For AlIn3O6 (R3), we search for the share of In replaced by Ga that brings the band gap to 3.91 eV, within 0.08 eV. Each run uses HSE06@PBE in GPAW 26.7.0. We use crystal structures that PBE relaxed beforehand. The available runs use 0, 33.3, 66.7 and 100 %, and nothing lies in between.

The first run, at 100 %, gives 4.67 eV.

The search starts at the end of the available range, but the value there is too high. As a result, every remaining candidate lies on one side, and 66.7 % comes next. It yields 3.95 eV.

This lies within the tolerance, so the search stops after two runs.